Tuning the effective hole mass of Y2SeO2 (P-3m1) by strain along [0001] under uniaxial stress

The question is at which strain along [0001] under uniaxial stress the effective hole mass of Y2SeO2 (P-3m1) reaches 0.67 mₑ, within 0.01 mₑ. Calculations with PBEsol in GPAW answer it. The permitted settings are -2, -1, 0, +1 and +2 %. Runs at other settings are not possible.

Starting at 0 % gives a value of 0.62 mₑ. The result is too low. A second point is needed to find the direction. At -2 % the value is 0.66 mₑ. The tolerance is met. The search is complete after two runs.